Problem: which of 9 crystals of space group Pmmm that contain germanium has a density of states near the Fermi level of 0.39 states/eV per atom, within 0.01 states/eV per atom? The density of states near the Fermi level is calculated for one candidate at a time with r2SCAN in VASP. Before starting, we collect the volume per atom of each candidate from earlier calculations in a table.

```
candidate,volume per atom (Å³)
Hf2SiGe,18.1
Zr2SiGe,18.8
Ti3NbSi2Ge2,15.6
TiTaSiGe,15.7
Ta2SiGe,16.2
ZnGeB4,9.6
W2SiGe,14.9
Cd2Ge2TeS3,22.0
Ti2SiGe,15.3
```

To guide the choice, we use a trend from earlier results for crystals of space group Pmmm that contain germanium: those with a larger volume per atom mostly have a lower density of states near the Fermi level.

Starting with TiTaSiGe, the calculation gives a density of states near the Fermi level of 0.43 states/eV per atom.

To bring the value down, Hf2SiGe is calculated (volume per atom 18.1 Å³, larger): 0.39 states/eV per atom.

Since this crystal meets the target, the search is complete after two runs.